### Selecting from crystals of space group P2 a crystal with a chosen shear modulus

The task is to find which of 13 crystals of space group P2 has a shear modulus of 19 GPa, within 3 GPa. The shear modulus is calculated with SevenNet-0 in SevenNet, one candidate at a time.

Previous calculations provide the volume per atom for all candidates. They are shown in the table that follows.

| candidate | volume per atom (Å³) |
|---|---|
| LuScTa2O8 | 12.3 |
| NiCu2Ag | 13.2 |
| Zr2HfSi3O12 | 16.5 |
| LuScTaNbO8 | 12.4 |
| Nb2GaInO8 | 11.9 |
| SiSn2PbO8 | 11.6 |
| ZrHfGe2O8 | 12.6 |
| HfTiNb2Si8 | 15.1 |
| YScTa2O8 | 12.6 |
| SiGe2SnO8 | 9.8 |
| SiGeSn2O8 | 10.4 |
| SnCO4 | 11.3 |
| AlGaCdS4 | 23.5 |

For crystals of space group P2, previous results indicate that the volume per atom and the shear modulus tend to move in opposite directions, those with a larger volume per atom mostly having a lower shear modulus. We use this to pick candidates.

The first candidate is Nb2GaInO8, whose shear modulus comes out as 54 GPa. Since the value is too high, the next candidate is HfTiNb2Si8, with a larger volume per atom of 15.1 Å³. Its result is 57 GPa. With HfTiNb2Si8 the value moved the wrong way. The volume per atom guides the search, but it does not decide everything, and we carry on. To bring the value down, we move to a larger volume per atom and take AlGaCdS4, at 23.5 Å³. The calculation gives 20 GPa. Since the result is within the tolerance, the search has found its crystal.